At which share of Sc replaced by Al does the density of Sc3GaO6 (R3) reach 4.595 g/cm³, to within 0.002 g/cm³? Calculations with SevenNet-0+D3(BJ) in SevenNet answer the question. The available runs cover 0, 33.3, 66.7 and 100 % and nothing in between.

At 33.3 %, the first calculation yields 4.545 g/cm³.

The result lies below the target, and one run cannot tell whether to raise or lower the setting. A second run at 100 % probes this and gives 4.602 g/cm³.

The target lies between the results at 33.3 % and 100 %, so the next run goes to 66.7 %, between the two. It gives 4.596 g/cm³.

The value meets the target of 4.595 g/cm³ within the tolerance. The search is complete after three runs.

To hit 4.595 g/cm³ exactly, interpolation between the runs suggests a setting of about 66.0 %.

Here are all the runs from this search, in the order they were carried out.

```
share replaced (%),density (g/cm³)
33.3,4.545
100,4.602
66.7,4.596
```